**Looking for the right refractive index among crystals of the CsCl type**

The question is which of 12 crystals of the CsCl type reaches a refractive index of 1.74, give or take 0.03. Each candidate gets its own PBEsol calculation in Quantum ESPRESSO.

Earlier calculations give us the band gap for each candidate, listed here:

| candidate | band gap (eV) |
|---|---|
| LiBr | 3.06 |
| CsCl | 5.23 |
| CsAu | 0.78 |
| KBr | 3.99 |
| KI | 3.32 |
| LiI | 2.15 |
| CsI | 3.84 |
| RbI | 3.42 |
| LiCl | 4.42 |
| NaI | 2.26 |
| CsBr | 4.44 |
| TlCl | 1.79 |

Earlier results for crystals of the CsCl type show that those with a larger band gap mostly have a lower refractive index. We can use that to guide the choice. We start with LiI, and its refractive index comes out at 2.12. The value being too high, the search turns to KBr, which has a larger band gap (3.99 eV). Its calculated value is 1.73. This one meets the target of 1.74 within the tolerance, which makes it the crystal we were after.